## Finding a target elastic constant C13 among crystals that contain antimony

Among 16 crystals that contain antimony, one is sought whose elastic constant C13 lies within 1.0 GPa of 48.3 GPa. Candidates are calculated one after the other, using PBEsol in GPAW 26.7.0.

The table lists the mean nearest-neighbour distance of each candidate, taken from earlier calculations.

| candidate | structure | mean nearest-neighbour distance (Å) |
|---|---|---|
| InAlSb2 | P3m1 | 2.702 |
| CsHgSb | P6_3/mmc | 3.208 |
| AlInSbAs | P3m1 | 2.558 |
| LiMgSb | P6_3mc | 2.844 |
| GaAlSb2 | P3m1 | 2.652 |
| Ga2InSbAs2 | I-4m2 | 2.545 |
| Ga3SbS4 | I4/mmm | 2.635 |
| Pb2SbF | P4/mmm | 2.712 |
| In3AuSb2Te2 | P-4m2 | 2.769 |
| AlIn2Sb3 | I-4m2 | 2.742 |
| Al4Sb2AsP | I-42m | 2.479 |
| CaAlSbO | P6_3mc | 2.147 |
| Rb2Mg2SbP | P4mm | 3.015 |
| Al2GaSb3 | P3m1 | 2.655 |
| In3AgSb2Te2 | P-4m2 | 2.778 |
| AlGa2Sb2As | P3m1 | 2.556 |

Among crystals that contain antimony, those with a larger mean nearest-neighbour distance mostly have a lower elastic constant C13. The search uses this as a guide.

The first run is for CsHgSb. Its elastic constant C13 is 8.3 GPa. Too low. Ga2InSbAs2 is chosen next for its smaller mean nearest-neighbour distance of 2.545 Å. The result is 44.4 GPa. Linear estimate from the last two results: mean nearest-neighbour distance of about 2.473 Å. Nearest remaining candidate: Al4Sb2AsP, at 2.479 Å. Result: 48.8 GPa. This crystal is the one sought. The search ends.